Target: a density of 5.529 g/cm³ for GaIn5As6 (Cm), within 0.003 g/cm³. The share of As replaced by Sb is varied in AM05 runs with SIESTA. Settings are limited to 0, 16.7, 50, 83.3 and 100 %.

At 50 %, the first run gives 5.503 g/cm³.

Too low. One run gives no direction, so the second is at 83.3 %, giving 5.528 g/cm³.

That meets the target: at 83.3 %, the result is 5.528 g/cm³, after two runs.